Sought is the one among 11 crystals that contain nickel whose elastic constant C11 equals 243.18 GPa within 5.00 GPa. Each candidate is calculated in turn with PET-OMAD-S using UPET 0.3.1. For each candidate, earlier calculations provide the volume per atom:

```
candidate     structure  volume per atom (Å³)
Ni3Sn        Cu3Au type                12.424
Co3NiSi4             R3                10.647
Ni3N4             Fd-3m                 8.730
HfNiGe     half-Heusler                16.198
LuNiSb     half-Heusler                19.887
HfNiSi     half-Heusler                15.676
NiS           NiAs type                12.741
TaNi2            I4/mmm                12.769
Ni4Mo              I4/m                11.245
Al2NiRh          P4/mmm                12.543
HfNiSn     half-Heusler                18.386
```

Since earlier results for crystals that contain nickel show a lower elastic constant C11 mostly where the volume per atom is larger, the candidates are chosen with this in mind.

1. The first candidate is NiS, with an elastic constant C11 of 183.47 GPa.
2. The next candidate, Ni3N4, has a smaller volume per atom (8.730 Å³), as the last result was too low. It gives 259.55 GPa.
3. Linear estimate from the last two results: a volume per atom of about 9.593 Å³. Nearest among those left is Co3NiSi4 with 10.647 Å³. Its result is 377.15 GPa.
4. Against the rule of thumb, Co3NiSi4 moved the result away from the target. Clearly the volume per atom is not the only factor, and the search goes on. With the value above the target, Al2NiRh is tried next for its larger volume per atom of 12.543 Å³. The result is 245.11 GPa.

Since the result falls within the tolerance of the target, this crystal is the answer and the search ends.